Which biaxial strain in its plane gives CrAsS4 (single layer) the wanted electron affinity

At which biaxial strain in its plane does the electron affinity of CrAsS4 (single layer) reach 5.334 eV, within 0.004 eV? We answer this with PBE calculations in CP2K 2026.2. Before these calculations, all structures were relaxed with a different method, r2SCAN. The setting can take the values 0, +0.75, +1.5 and +2.25 %, and runs at intermediate settings are not possible.

The search begins at 0 %, which gives 5.299 eV. Run one was made at the edge of the available settings. Its value was too low, which leaves settings on one side only. Setting +1.5 % comes next and gives 5.360 eV. From the last two runs, a linear estimate gives +0.86 %. At +0.75 %, the closest available setting, the result is 5.332 eV. That meets the target of 5.334 eV within the tolerance. The search ends after three runs.